In this example we had 16 crystals of four elements and wanted to find one with a longitudinal speed of sound of 4.11 km/s, within 0.08 km/s. We calculated the longitudinal speed of sound with PET-MAD-S 1.6+D3(BJ) in UPET 0.3.1, one candidate at a time. Before starting, we collected the known mean atomic mass of each candidate in a table.

| candidate | mean atomic mass (u) |
|---|---|
| ZnHgSeS (R3m) | 94.25 |
| Al2Ag2TeSe3 (C2) | 79.28 |
| AlInSbAs (P3m1) | 84.62 |
| AlGaAg2Se4 (I-4) | 78.54 |
| AlCd2AgTe4 (I-42m) | 108.76 |
| MgZn4Se2S3 (R3m) | 53.99 |
| AlGa3Sb3As (R3m) | 84.54 |
| GaInAg2S4 (I-4) | 66.07 |
| Sc5AlIn2N8 (P2) | 37.09 |
| AlGa2In3P6 (Cm) | 58.06 |
| In6SbAsP4 (Cm) | 84.12 |
| Ga3In2SbAs4 (I-4m2) | 86.03 |
| In4SbAsP2 (Pmm2) | 89.74 |
| Al3SbAsP (Imm2) | 51.43 |
| Ga3In2As4P (R3m) | 76.95 |
| ZrHfMo4O16 (C2/m) | 41.34 |

We used a trend seen in earlier results for crystals of four elements: those with a higher mean atomic mass mostly had a lower longitudinal speed of sound. This guided which candidate we picked.

As the first candidate we took MgZn4Se2S3. The result was 5.00 km/s. The result was above the target. We therefore picked GaInAg2S4, with a higher mean atomic mass of 66.07 u, and got 4.09 km/s. This crystal met the target of 4.11 km/s within the tolerance, so we stopped.